At what pressure does Ta6NbC7 (R-3m) arrive at a density of 14.01 g/cm³, give or take 0.02 g/cm³? The search below answers this with PBEsol calculations in VASP. Runs are available at 0, 3, 6 and 9 GPa and at no other settings.

Starting at 0 GPa, the calculation returns 13.65 g/cm³. So far the result is too low. Physics offers a guide here: pressure raises the density. Following that hint, the next run uses 6 GPa and yields 13.88 g/cm³.

A straight line through the last two runs reaches the target at about 9.4 GPa. The nearest available setting is 9 GPa, which gives 14.00 g/cm³. At 9 GPa, with 14.00 g/cm³, the target is reached after three runs.